The question: at which biaxial strain in the (001) plane does the density of ZrS3 (P2_1/m) reach 3.64 g/cm³, within 0.01 g/cm³? Calculations with r2SCAN+D3(BJ) in the unnamed code answer it. Only the settings -2, -1, 0, +1 and +2 % are open to us.

The first run, at 0 %, gives 3.74 g/cm³. At this point the value is too high. A known fact helps here: stretching a crystal usually lowers its density. It points the search toward +2 %. The value for +2 % is 3.64 g/cm³. The result is close enough to 3.64 g/cm³. The search is complete after two runs.